Search among 12 crystals of space group P4/mmm for an elastic constant C33 of 182 GPa, within 10 GPa. Each elastic constant C33 is calculated separately, with LDA in CP2K. The table lists the formation energy of each candidate. The values come from earlier calculations.

| candidate | formation energy (eV/atom) |
|---|---|
| YScAs2 | -1.536 |
| ScAlN2 | -1.856 |
| TiVCN | -1.272 |
| Cd2Sn2TeSe3 | -0.357 |
| YScN2 | -2.196 |
| Zn2Sn2TeSe3 | -0.273 |
| GeSnS2 | -0.371 |
| YScP2 | -1.641 |
| CdSnTeSe | -0.318 |
| GaInSe2 | -0.425 |
| ZnSnTeSe | -0.238 |
| Ge2TeSe | -0.096 |

For crystals of space group P4/mmm, a higher formation energy mostly goes with a lower elastic constant C33. We use this to pick the next candidate. For ScAlN2, the first candidate, the calculation gives 428 GPa. The result is above the target. So the next pick is TiVCN, with a higher formation energy of -1.272 eV/atom. It gives 751 GPa. With TiVCN the result got worse, not better. So the formation energy is not the whole story. The search continues. Since the result is too high, the next candidate has a higher formation energy. This is Ge2TeSe, with -0.096 eV/atom. Its result: 185 GPa. The tolerance is met, so this is the crystal we wanted.